Which of 13 crystals with the Heusler structure has a shear modulus of 145.62 GPa, within 6.00 GPa? We calculated the shear modulus with r2SCAN in VASP 6.6.1, one candidate at a time.

Earlier calculations provide the mean nearest-neighbour distance for all candidates, as summarised below.

| candidate | mean nearest-neighbour distance (Å) |
|---|---|
| FeCo2Pb | 2.632 |
| LaMg2Ag | 3.132 |
| AlGaNi2 | 2.483 |
| MnNi2Sb | 2.611 |
| V2FeMo | 2.559 |
| TaAlFe2 | 2.540 |
| MnCo2Si | 2.419 |
| NbAlFe2 | 2.543 |
| MnNi2Si | 2.453 |
| AlGaCo2 | 2.452 |
| VAlFe2 | 2.450 |
| Ni2AgGe | 2.560 |
| MnCo2Ge | 2.463 |

Earlier results for crystals with the Heusler structure show that those with a larger mean nearest-neighbour distance mostly have a lower shear modulus. This trend was used to guide the choice among the candidates.

We began with TaAlFe2, for which the shear modulus is 161.21 GPa. With the value above the target, the search moved to MnNi2Sb, a crystal with a larger mean nearest-neighbour distance (2.611 Å), which gives 30.35 GPa. Fitting a straight line to the last two points, the target corresponds to a mean nearest-neighbour distance near 2.548 Å. NbAlFe2, at 2.543 Å, is the nearest candidate left and yields 144.08 GPa. This agrees with the target of 145.62 GPa within the tolerance, so this crystal is the one sought, identified after three runs.